Among 11 films with (100) faces that contain nitrogen, we look for one whose ionisation energy equals 3.564 eV within 0.100 eV. GPAW calculates the ionisation energy at the HSE06@PBE level for one candidate at a time. The crystal structures come from an earlier relaxation with r2SCAN.

For each candidate, the band gap is known from earlier calculations and appears in the following table.

| candidate | crystal structure | film | band gap (eV) |
|---|---|---|---|
| YAl2N3(100) | P2_1/m | 11.1 Å | 0.7 |
| GaB2N3(100) | Imm2 | 4.1 Å | 2.3 |
| Sr4MgZnN4(100) | Cmmm | 5.4 Å | 1.2 |
| ZnSiN2(100) | Pna2_1 | 5.2 Å | 3.6 |
| NaNO2(100) | Imm2 | 5.3 Å | 4.3 |
| ZrBN2Cl(100) | I-4m2 | 7.8 Å | 3.9 |
| AlGa2N3(100) | Cmc2_1 | 4.7 Å | 2.7 |
| B3P2N(100) | Imm2 | 9.0 Å | 2.0 |
| Ga5P4N(100) | Imm2 | 7.4 Å | 2.3 |
| InAlN2(100) | Pna2_1 | 8.6 Å | 2.1 |
| CsCSN(100) | Pnma | 4.0 Å | 5.2 |

Within films with (100) faces that contain nitrogen, a larger band gap mostly means a higher ionisation energy, as earlier results show. This trend steers the selection.

First, Sr4MgZnN4(100) yields 3.714 eV. The result exceeds the target. We move to a smaller band gap and take YAl2N3(100) (0.7 eV), which yields 3.567 eV. This crystal meets the target of 3.564 eV, so the search ends after two runs.